Here the share of Ti replaced by W is varied until the density of states near the Fermi level of Ti2O (CdI2 type) lies within 0.01 states/eV per atom of 0.54 states/eV per atom. Every run uses PBE and the program Quantum ESPRESSO. Only the settings 0, 5.56, 12.5 and 25 % can be computed. Intermediate values are not available.

At 0 % the calculation gives 0.43 states/eV per atom. With the first run made at a limit of the range and its value too low, settings on only one side are left for consideration. 5.56 % is selected next. The result is 0.45 states/eV per atom. From a linear estimate, about 30.6 % should hit the target. The closest available setting is 25 %, and its result is 0.59 states/eV per atom. The straight line through the last pair of points crosses the target at about 18.1 %, so the next run is at 12.5 %, the nearest setting. It yields 0.53 states/eV per atom. The value is now close enough to 0.54 states/eV per atom, and no further runs are needed.

The table that follows lists each run in turn, in the order in which it was made.

| share replaced (%) | DOS within 0.4 eV of the Fermi level (states/eV per atom) |
|---|---|
| 0 | 0.43 |
| 5.56 | 0.45 |
| 25 | 0.59 |
| 12.5 | 0.53 |